### Crystals that contain rhenium screened for shear modulus

This section searches 15 crystals that contain rhenium for a shear modulus of 84 GPa, within 5 GPa. Calculations are done individually with UPET, using PET-MAD-S 1.6.

Values of formation energy for each candidate, from earlier calculations, are listed below.

| candidate | structure | formation energy (eV/atom) |
|---|---|---|
| Re3WTe4S4 | R3m | -0.489 |
| VPtIrRe | Pmm2 | -0.408 |
| ZrHfRe4 | P6_3mc | -0.425 |
| TaReSi4 | C2/m | -0.353 |
| PtReTe2S2 | Imm2 | -0.346 |
| TaRe2Mo | P2/m | -0.100 |
| Re2N3F3 | C2 | -0.979 |
| TaVRe2 | P2/m | -0.252 |
| YRe2GeC | Cmcm | -0.382 |
| Y2Re4SiGeC2 | Amm2 | -0.479 |
| TiRe3Te4S4 | R3m | -0.630 |
| CsReN2F2 | C2/c | -1.249 |
| AlRe3 | Fm-3m | -0.024 |
| TaNbRe2 | P2/m | -0.195 |
| ReGe2 | C2/m | 0.027 |

In earlier results for crystals that contain rhenium, formation energy and shear modulus mostly increase together. Candidates are chosen accordingly.

The search starts with TaRe2Mo, which gives 78 GPa. The result falls short of the target. The next candidate has a higher formation energy: AlRe3 (-0.024 eV/atom), which gives 60 GPa. The result for AlRe3 moved away from the target, contrary to the rule of thumb, so the formation energy is not the only factor. The search continues. Since the value is below the target, ReGe2 is chosen next for its higher formation energy of 0.027 eV/atom. It yields 84 GPa. This crystal is the one sought, and the search ends.